Calculations with PET-OMAD-S in UPET are used to determine the pressure at which AlCo2CuO4 (C2/m) has a volume per atom of 9.2 Å³, within 0.1 Å³. Runs can be carried out at 0, 3, 6 and 12 GPa, and at no other settings.

The search begins at 0 GPa, where the result is 9.8 Å³.

It is known that pressure lowers the volume per atom. With the current value too high, the search therefore continues at 6 GPa, where the result is 9.5 Å³.

The last two runs, joined by a straight line, point to roughly 12.0 GPa. Since 12 GPa is the nearest setting available, it is calculated next and gives 9.2 Å³.

With this value inside the tolerance, no further runs are needed.

The following table collects every run described in this article, arranged in the sequence in which it was performed.

| pressure (GPa) | volume per atom (Å³) |
|---|---|
| 0 | 9.8 |
| 6 | 9.5 |
| 12 | 9.2 |